The question here is which of 8 crystals of space group P4/mmm has a mean nearest-neighbour distance of 2.584 Å, within 0.040 Å. The mean nearest-neighbour distance is calculated with PBE in CP2K, one candidate at a time. The following table lists the known mean atomic mass of each candidate.

| candidate | mean atomic mass (u) |
|---|---|
| ScAlIn2O6 | 39.8 |
| ZnCdSn2O4 | 59.9 |
| Al5PtW2 | 87.2 |
| CaRhSO2 | 41.4 |
| TaNbN2 | 75.5 |
| Cd7Ge | 107.4 |
| Cs2InAuI6 | 133.9 |
| BaPd2As2 | 100.0 |

For crystals of space group P4/mmm, earlier results suggest that a higher mean atomic mass usually comes with a larger mean nearest-neighbour distance, and the search follows this. The search begins with BaPd2As2, and the result is 2.781 Å. Since the result exceeds the target, the next choice is TaNbN2, whose mean atomic mass of 75.5 u is lower. It yields 2.200 Å. A straight line through the two latest results meets the target at a mean atomic mass of about 91.7 u, so the next candidate is Al5PtW2, at 87.2 u. It yields 2.730 Å. No candidate was found. Going by the results collected and the rule used to choose candidates, a crystal that meets the target would have a mean atomic mass between 75.5 u and 87.2 u. None of the candidates still untried falls there. The best result, 2.730 Å, belongs to Al5PtW2.